A density of 20.35 g/cm³, within 0.03 g/cm³, was sought for IrW (Pmma) by varying the biaxial strain in the (001) plane. All runs were performed with PBE in SIESTA. Runs are restricted to the settings -0.75, 0, +0.75 and +1.5 %.

The search was begun at +1.5 %, where 20.16 g/cm³ was obtained. The result up to this point was too low. This, together with the fact that stretching a crystal usually lowers its density, led to +0.75 % being calculated next, and 20.37 g/cm³ was obtained. As this falls within the tolerance, no further settings were examined.